The target is a change in volume per atom of 1.4 %, within 0.2 %, among 13 bismuth-doped crystals. We evaluate the candidates singly with PBE+D3(BJ) in VASP.

The table below lists the distance to the site's neighbours of every candidate from earlier calculations.

| candidate | crystal structure | defect | mean distance to neighbours (Å) |
|---|---|---|---|
| NbWTe2Se2 | P3m1 | Bi-doped, cell of 24 atoms | 2.9145 |
| Ga4Te3S | P3m1 | Bi-doped, cell of 32 atoms | 2.7140 |
| W2SeS3 | Pmn2_1 | Bi-doped, cell of 24 atoms | 2.8757 |
| Pt4Te3Se5 | P3m1 | Bi-doped, cell of 36 atoms | 2.7374 |
| TiPtTe3S | Pm | Bi-doped, cell of 24 atoms | 2.8477 |
| ZrSnSeS3 | P3m1 | Bi-doped, cell of 24 atoms | 2.7149 |
| WSeS | P-6m2 | Bi-doped, cell of 24 atoms | 2.6454 |
| WMo3Te2Se6 | P3m1 | Bi-doped, cell of 36 atoms | 2.8938 |
| Sn2SeS3 | P3m1 | Bi-doped, cell of 24 atoms | 3.0716 |
| In2TeSe | R3m | Bi-doped, cell of 28 atoms | 2.8920 |
| Sb2TeSe2 | R-3m | Bi-doped, cell of 35 atoms | 3.1129 |
| Sb4Te3S3 | Cm | Bi-doped, cell of 30 atoms | 3.0054 |
| WMoTe2Se2 | P3m1 | Bi-doped, cell of 24 atoms | 2.8697 |

The search draws on earlier results for bismuth-doped crystals, in which the change in volume per atom is mostly smaller where the distance to the site's neighbours is larger. The search starts with Bi-doped Sn2SeS3 and yields 1.1 %. Too low. The next candidate, Bi-doped Sb4Te3S3, has a smaller distance to the site's neighbours (3.0054 Å) and yields −0.4 %. The result for Bi-doped Sb4Te3S3 moves away from the target, against the rule of thumb, so the distance to the site's neighbours is not all that counts. The search goes on. Since the value lies below the target, we choose a smaller distance to the site's neighbours and calculate Bi-doped WMoTe2Se2 (2.8697 Å), which gives 0.0 %. The value falls short, so we move to Bi-doped Pt4Te3Se5, with a smaller distance to the site's neighbours of 2.7374 Å. It returns 0.5 %. The result falls short of the target. We therefore pick Bi-doped WSeS, whose distance to the site's neighbours is smaller at 2.6454 Å, and obtain 5.3 %. A linear estimate from the last two results suggests a distance to the site's neighbours of about 2.7201 Å. Among those left, Bi-doped ZrSnSeS3 is nearest, at 2.7149 Å. Its result is 1.4 %. That matches the target of 1.4 %, and the search stops after six runs.